The question is which pressure gives TaSiSnC (Pmm2) a density of 8.58 g/cm³, to within 0.06 g/cm³, and it is answered by PBE calculations in VASP 6.6.1. Here the available settings are 0, 5, 10 and 20 GPa, and results exist for no others.

We begin at 0 GPa and obtain 8.27 g/cm³. As the value we have is too low, we use the fact that pressure raises the density to decide where to go next. This points to 10 GPa, for which the calculation gives 8.89 g/cm³. A straight line through the last two runs reaches the target at about 5.0 GPa. The nearest available setting is 5 GPa, which gives 8.60 g/cm³. This meets the target of 8.58 g/cm³ within the tolerance, which ends the search.